We search 11 crystals that contain tin for one whose formation energy equals -0.39 eV/atom within 0.04 eV/atom. Each candidate requires a calculation with PBE+D3(BJ), carried out in GPAW 26.7.0.

For all candidates, the mean atomic mass is known in advance:

| candidate | structure | mean atomic mass (u) |
|---|---|---|
| Nb3SnSe2S6 | Pm | 62.31 |
| SnBiBr | P3m1 | 135.86 |
| HgSnS3 | R-3 | 83.10 |
| PtSn3Te8 | C2/m | 131.00 |
| CdSnAs2 | I-42d | 95.24 |
| Zr2TiSnTe8 | P2/m | 114.15 |
| W2Sn2SeS7 | Cm | 75.71 |
| Hf2Sn3Se5S5 | P3m1 | 84.55 |
| SiSn3Te8 | P-3m1 | 117.08 |
| ZnCd2SnO4 | Amm2 | 59.11 |
| Mg2SnPbO4 | I4mm | 54.81 |

Since earlier results for crystals that contain tin show that a higher mean atomic mass mostly comes with a higher formation energy, the candidates are chosen with this in mind. The calculation for ZnCd2SnO4, the first candidate, yields -1.05 eV/atom. This is too low, so a crystal with a higher mean atomic mass is chosen next: CdSnAs2, with a mean atomic mass of 95.24 u. It gives -0.07 eV/atom. A linear estimate from the last two results suggests a mean atomic mass of about 83.44 u. The closest remaining candidate is HgSnS3, at 83.10 u, which yields -0.42 eV/atom. Since this is within the tolerance, this crystal is the one that was looked for.